## Determination of the biaxial strain in the (001) plane at which BeO (P4_2/mnm) attains a prescribed in-plane stress

The aim is to find the biaxial strain in the (001) plane that brings the in-plane stress of BeO (P4_2/mnm) to 3.6 GPa, within 0.9 GPa. This is done by a sequence of calculations with r2SCAN in the unnamed plane-wave code. The settings open to calculation are restricted to -2, -1, +1 and +2 %.

The starting point is +2 %, for which 8.3 GPa is found. Because the current result is too high and more stretching needs more tensile stress, the search proceeds to +1 %. The value found there is 4.2 GPa. This value lies within the tolerance of the target, so the search is concluded after two runs.